A prescribed density for Fe2Ni2O (Cmmm) and the strain along [001] under uniaxial stress required to reach it

For Fe2Ni2O (Cmmm), the strain along [001] under uniaxial stress is sought at which the density amounts to 7.75 g/cm³, with a tolerance of 0.01 g/cm³. Calculations with PBEsol in GPAW 26.7.0 serve to find it. The settings open to calculation are restricted to -1.5, -0.75, 0, +0.75 and +1.5 %.

The starting point is +0.75 %, for which 7.68 g/cm³ is found. The value obtained so far is too low. Since stretching a crystal usually lowers its density, the next run is made at 0 %, which gives 7.70 g/cm³.

From a straight line through the two most recent results, the target is expected at about -1.87 %. At -1.5 %, the closest setting available, 7.76 g/cm³ is obtained. The tolerance is thereby met, and no further runs are needed.